The minimum optical phonon frequency is to be 24 cm⁻¹, within 6 cm⁻¹, for one of 11 crystals of three elements. Candidates are calculated singly with PBEsol, using GPAW.

For reference, earlier calculations provide the bulk modulus of every candidate:

```
candidate,bulk modulus (GPa)
CuAgCl2 (P-4m2),47
Pb2SeS (R-3m),57
AlCoCu (half-Heusler),140
TaCuIr2 (P4/mmm),291
Al2SbP (P-4m2),68
Ga5Sb4As (I-4),57
Cd5Te4Se (R3m),44
Zn2AgAu (Heusler),132
Nb2AsP (Pmm2),191
TiGeO4 (Cmmm),234
AlCuIr (half-Heusler),172
```

Earlier results for crystals of three elements show that those with a higher bulk modulus mostly have a higher minimum optical phonon frequency. This guides the choice.

We begin with Nb2AsP, which gives 82 cm⁻¹. Above target, so the next candidate has a lower bulk modulus. This is AlCoCu, at 140 GPa, giving 216 cm⁻¹. Contrary to the rule of thumb, AlCoCu took the result further from the target. The bulk modulus alone does not decide the matter, and we go on. Since the value exceeds the target, we choose a lower bulk modulus: Cd5Te4Se (44 GPa), which gives 21 cm⁻¹. This crystal therefore meets the requirement, which ends the search.